Which of 8 crystals that contain hydrogen has a refractive index of 2.572, within 0.040? We calculate the refractive index one candidate at a time with PBEsol in the unnamed plane-wave code. Earlier calculations give the band gap of each candidate:

| candidate | structure | band gap (eV) |
|---|---|---|
| Cs2LiGaHF5 | Cm | 5.660 |
| NaHO | P2_1/m | 2.995 |
| TaHO3 | R-3c | 2.439 |
| MgH2 | Pbcn | 3.400 |
| MgH2 | Pnma | 1.715 |
| LuHO2 | Pmn2_1 | 4.384 |
| Cs2PtH3F3 | Fmm2 | 2.510 |
| InHO2 | Pmn2_1 | 1.982 |

Earlier results for crystals that contain hydrogen show that a larger band gap mostly goes with a lower refractive index, which guides the choice.

1. The calculation begins with Cs2LiGaHF5 and yields 1.554.
2. To raise the result, the next candidate has a smaller band gap: TaHO3 at 2.439 eV, yielding 2.578.

This crystal is the one sought, and the search ends.